## Target band gap of MgF2 (rutile): scan over pressure

The aim was to find the pressure at which the band gap of MgF2 (rutile) reached 9.773 eV, within 0.030 eV. This was answered with HSE06 calculations in VASP. Before these calculations, the structures had been relaxed with PBEsol. No runs were possible between or beyond the listed settings, which were 0, 3, 6 and 9 GPa.

A first run at 0 GPa gave 9.402 eV. After the first run at an extreme setting gave a value that was too low, the search was limited to settings on one side. The result for 6 GPa was 9.789 eV. The result fell within the tolerance, and no further runs were needed.